The aim is to find which of 13 crystals of three elements has a density of 5.84 g/cm³, within 0.20 g/cm³. The density is calculated for one candidate at a time with PBE+D3(BJ) in VASP.

The following table gives the known mean atomic mass of each candidate.

| candidate | structure | mean atomic mass (u) |
|---|---|---|
| LaLuTe6 | Amm2 | 135 |
| Bi3SbTe6 | Pm | 151 |
| SnPb3O4 | I4mm | 101 |
| TaNbS4 | P-6m2 | 67 |
| SnTeSe | P-6m2 | 108 |
| Bi3Te2S | P-3m1 | 152 |
| HfSeS | C2/m | 97 |
| BiSbS3 | P2_1/m | 85 |
| NbWSe4 | Pmn2_1 | 99 |
| InB3N4 | Imm2 | 25 |
| VSnS4 | P3m1 | 50 |
| Au2Hg2O5 | P-3m1 | 97 |
| HfSnS4 | P2/m | 71 |

To steer the search, the trend from earlier results for crystals of three elements is used. Where the mean atomic mass is higher, the density is mostly higher as well.

Starting with VSnS4, the result is 4.15 g/cm³.

The value falls short of the target, so the search moves to a higher mean atomic mass. HfSnS4, at 71 u, gives 5.30 g/cm³.

Joining the two most recent results by a straight line indicates a mean atomic mass of about 81 u. Among those left, BiSbS3 (85 u) lies nearest and gives 5.74 g/cm³.

With this result the target of 5.84 g/cm³ is met, and the search stops after three runs.